### Crystals that contain hafnium screened for a target density

There are 14 crystals that contain hafnium to choose from. We look for one with a density of 8.455 g/cm³, within 0.200 g/cm³. The density is calculated with PET-OMat-S in UPET 0.3.1, one candidate at a time. The mean atomic mass is already known for each candidate. The table lists it.

| candidate | mean atomic mass (u) |
|---|---|
| ZrHf2MoN4 (P3m1) | 75 |
| ZrHfSe4 (P4/mmm) | 98 |
| ZrHfO4 (P2_1) | 56 |
| ZrHfMo2Si2 (Pmc2_1) | 86 |
| Hf4Ti2SiGeO16 (P-4m2) | 49 |
| HfNbC2 (P4/mmm) | 74 |
| HfNb3Si4 (Pm) | 71 |
| HfNiGe (P6_3mc) | 103 |
| Hf2TiMoC4 (C2/m) | 69 |
| Zr3HfNb2N6 (P3m1) | 60 |
| KLiHfN2 (P-4m2) | 51 |
| Hf4Co4Ge7 (I4/mmm) | 97 |
| HfTa2WMo2C6 (Pm) | 82 |
| HfNbV2O8 (P2) | 42 |

Earlier results for crystals that contain hafnium show a trend. Those with a higher mean atomic mass mostly have a higher density. We use this to choose the next candidate.

We begin with ZrHfO4, which gives 8.088 g/cm³.

This is too low. So we pick a crystal with a higher mean atomic mass: Zr3HfNb2N6, with 60 u. It gives 8.550 g/cm³.

The result is close enough to the target. This crystal is the answer.